Biaxial strain in its plane as a handle on the mean nearest-neighbour distance of ZrTeSe (single layer)

At which biaxial strain in its plane does the mean nearest-neighbour distance of ZrTeSe (single layer) come to 2.7304 Å, within 0.0020 Å? Calculations with PBEsol in Quantum ESPRESSO answer this. You may choose from -3, -1.5, 0, +1.5 and +3 %, and no other settings are possible.

The first run, at -3 %, gives 2.7226 Å. So far the result is too low, and it is known that stretching a crystal usually moves its atoms apart. The search therefore continues with 0 % and obtains 2.7373 Å. From a linear estimate based on the last two runs, the target lies near -1.4 %. The closest setting we can use is -1.5 %, giving 2.7310 Å. With 2.7310 Å at -1.5 %, the search is finished after three runs.